## Finding a crystal with a chosen volume per atom among crystals that contain antimony

Question: which of 11 crystals that contain antimony has a volume per atom of 27.481 Å³, within 0.800 Å³? The volume per atom is calculated one candidate at a time with PET-MAD-S 1.6 in UPET 0.3.1.

Known mean atomic mass of each candidate:

| candidate | structure | mean atomic mass (u) |
|---|---|---|
| In5SbAs3P | P1 | 95.16 |
| Ga3SbN4 | P-43m | 48.37 |
| Ga3In2Sb5 | Imm2 | 104.76 |
| Ag6SnSb | Pmm2 | 110.96 |
| CdSb2 | Pna2_1 | 118.64 |
| BaCa2Sb2 | P-3m1 | 92.20 |
| GaIn2Sb2N | P3m1 | 92.81 |
| Ga5Sb4N | I-4 | 84.97 |
| Al3GaSbAs3 | Pm | 62.15 |
| Rb2AgSbI6 | P4/mmm | 116.20 |
| GaIn3Sb4 | Cm | 112.65 |

Earlier results for crystals that contain antimony show that those with a higher mean atomic mass mostly have a larger volume per atom. This guides the choice of the next candidate.

First candidate: GaIn2Sb2N, volume per atom 25.851 Å³. The result is too low. Moving to a higher mean atomic mass, Ga3In2Sb5 at 104.76 u gives 31.255 Å³. Linear estimate: target near mean atomic mass 96.41 u. In5SbAs3P, at 95.16 u, is closest among those left and gives 29.017 Å³. The search ended without a match. Based on the results so far and the search rule, the wanted crystal should have a mean atomic mass between 92.81 u and 95.16 u, but none of the untried candidates falls in that range. The closest result was that of In5SbAs3P, at 29.017 Å³.